This page records a search among 8 crystals of space group Pmmm that contain nitrogen for a density of states near the Fermi level of 0.31 states/eV per atom (tolerance 0.01 states/eV per atom). Each candidate was calculated individually with LDA as implemented in FLEUR MaX-R8.1. The geometries were taken from an earlier relaxation performed with PBEsol. The known mean atomic masses of the candidates are as follows.

```
candidate  mean atomic mass (u)
Hf2TiNbN4                  69.2
CaZn2SbN                   61.3
Ti4CN3                     30.7
Ti2BrNF2                   37.9
Zr4CN3                     52.4
Zr2TiNbN4                  47.4
TiNbMo2N4                  48.6
Ti2INF2                    45.8
```

Earlier results for crystals of space group Pmmm that contain nitrogen show that those with a higher mean atomic mass mostly have a lower density of states near the Fermi level. This tendency guides the choice of the next candidate.

Starting with Ti2BrNF2, the result is 0.39 states/eV per atom. As the result exceeds the target, the search moves to a higher mean atomic mass. The next candidate, Zr2TiNbN4 (47.4 u), yields 0.39 states/eV per atom. To lower the result, a candidate with a higher mean atomic mass is needed. CaZn2SbN, at 61.3 u, gives 0.28 states/eV per atom. The next candidate is Zr4CN3, selected for its lower mean atomic mass of 52.4 u, since the previous value was too low. Its result is 0.31 states/eV per atom. This is the crystal that was looked for, and the search concludes after four runs.